My aim in this section is to find the biaxial strain in the (0001) plane at which WMoSe2S2 (P-6m2) attains an in-plane stress of 6.7 GPa, to within 0.8 GPa. The calculations were done with r2SCAN+rVV10, using VASP 6.6.1. The available data are limited to the settings -3, -1.5, +1.5 and +3 %.

The first run, at +1.5 %, gives 3.8 GPa.

The value so far is too low. Since more stretching needs more tensile stress, I move to +3 %, which gives 7.2 GPa.

This lies within the tolerance of the target, so I end the search here, after two runs.

By interpolation, the setting that gives exactly 6.7 GPa lies near +2.78 %.